To answer at which biaxial strain in the (100) plane the strain normal to the plane of TiTaGe2 (Pmm2) reaches 3.12 % within 0.20 %, runs with PBEsol in GPAW are carried out. Only the settings -2, -1, +1 and +2 % were available for the runs.

First, -1 % is tried, giving 1.39 %. It is known that a crystal that is stretched in a plane usually gets thinner across it. With the present value too low, the next run therefore uses -2 %, which yields 3.13 %. With 3.13 % at -2 %, the target of 3.12 % is met, after two runs in total.